# Search among crystals of space group R3m for a specified minimum direct gap

Question: which of 11 crystals of space group R3m has a minimum direct gap of 0.696 eV, within 0.100 eV? The minimum direct gap is calculated for one candidate at a time with LDA in SIESTA. From earlier calculations, the mean nearest-neighbour distance of each candidate is:

```
candidate,mean nearest-neighbour distance (Å)
ZnTe,2.62
Hf2BrN2Cl,2.31
In5AsP4,2.54
NaNbO3,2.03
GaAl3As4,2.45
Sc2SeC,2.22
ZnCd3Te3Se,2.66
B2CS,1.69
Zn8Se5S3,2.35
InS,2.52
BiSb3Te5S,2.99
```

Within crystals of space group R3m, the mean nearest-neighbour distance and the minimum direct gap have tended to move in opposite directions: those with a larger mean nearest-neighbour distance mostly have a smaller minimum direct gap. This informs the choice.

Run 1: In5AsP4, with 0.392 eV. Too low. Moving to a smaller mean nearest-neighbour distance, the next candidate is GaAl3As4 (2.45 Å), which gives 1.238 eV. A straight line through the last two results puts the target at a mean nearest-neighbour distance of about 2.51 Å. Of the remaining candidates, InS comes nearest (2.52 Å), and it gives 0.653 eV. That matches the target of 0.696 eV, and the search ends after three runs.